Calculations with GFN1-xTB in tblite were used to establish the pressure at which Ag2I3 (R-3c) attained a density of states near the Fermi level of 0.99 states/eV per atom, with a tolerance of 0.01 states/eV per atom. The grid of settings comprised 0, 1.5, 3 and 4.5 GPa only.

Starting at 0 GPa, we obtained 1.03 states/eV per atom.

The starting run was made at the end of the available range, and its value was too high. Only settings on one side were left, and 1.5 GPa was tried next. It gave 0.97 states/eV per atom. Although the target of 0.99 states/eV per atom fell between the results of the adjacent settings 0 GPa and 1.5 GPa, neither was within the tolerance. The nearest result was 0.97 states/eV per atom, obtained with 1.5 GPa. Interpolating linearly gave an estimate of about 1.0 GPa for the target.